Using PET-MAD-S 1.6+D3(BJ) in UPET, the strain along [11-20] under uniaxial stress was adjusted from run to run to bring the volume per atom of W2Se3S (P-6m2) to 19.645 Å³, within 0.020 Å³. The available settings are limited to -3, -2, -1 and 0 %.

At 0 %, the starting point, the result is 20.012 Å³. It is known that stretching a crystal usually gives it more volume. As the value at this point was too high, -2 % was chosen next and returned 19.762 Å³.

Drawing a straight line through the last two results puts the target near -2.9 %. At -3 %, the nearest setting available, the value is 19.635 Å³. That lies close enough to 19.645 Å³, and the search stops after three runs.

The following table sets out each of these runs in turn, from first to last.

```
strain (%)	volume per atom (Å³)
0	20.012
-2	19.762
-3	19.635
```